### The change in volume per atom of point defects in crystals that contain molybdenum: looking for a match

The task is to find, among 11 point defects in crystals that contain molybdenum, a crystal with a change in volume per atom of 7.0 % give or take 0.1 %. We work through the candidates one by one, using SevenNet-l3i5+D3(BJ) in SevenNet.

Earlier calculations give us a starting point: the distance to the site's neighbours of each candidate, shown in the table below.

```
candidate,crystal structure,defect,mean distance to neighbours (Å)
Mo2Se3S,P3m1,"P-doped, cell of 36 atoms",2.4285
WMo3Se5S3,P3m1,6.67% As,2.5433
W2Mo2Se3S5,P3m1,"Cl-doped, cell of 36 atoms",2.4917
W3MoS8,Pmm2,"Br-doped, cell of 24 atoms",2.5875
Mo2Te3Se,P3m1,"Bi-doped, cell of 24 atoms",2.7640
WMo3Se4S4,R3m,"Sb-doped, cell of 24 atoms",2.7136
MoSe2,P6_3/mmc,25% Ca,2.8996
WMoTeS3,P3m1,"Re-doped, cell of 24 atoms",2.5302
Mo4Te3Se5,P3m1,"Sb-doped, cell of 36 atoms",2.7187
MoS2,R3m,"In-doped, cell of 36 atoms",2.5696
WMoSe4,P-6m2,"Sb-doped, cell of 24 atoms",2.7139
```

Among point defects in crystals that contain molybdenum, a larger distance to the site's neighbours usually goes with a larger change in volume per atom, according to earlier results. This helps us decide which candidate to try next.

1. The search opens with P-doped Mo2Se3S, whose calculated change in volume per atom is 0.1 %.
2. We are too low, which points to a crystal with a larger distance to the site's neighbours. With 2.8996 Å, MoSe2 with 25% Ca fits, and it gives 6.9 %.

That makes this crystal the one we wanted, and the search is done.